The question here is at which biaxial strain in the (001) plane the electron mean free path at 300 K of Rh (fcc) reaches 8.87 nm, within 0.05 nm. Calculations with PBEsol in the unnamed code are used to answer it. Calculations can be run only at the following settings: -1.5, -0.75, 0, +0.75 and +1.5 %.

We start at 0 %, which gives 8.44 nm. That is below the target, but one point does not tell which way to go. A run at +0.75 % gives 8.12 nm.

From the last two runs, a linear estimate places the target near -1.01 %. The run at -0.75 %, the nearest available setting, gives 8.68 nm. A straight line through the last two runs reaches the target at about -1.26 %. The nearest available setting is -1.5 %, which gives 8.85 nm. That result is close enough to 8.87 nm, and the search stops.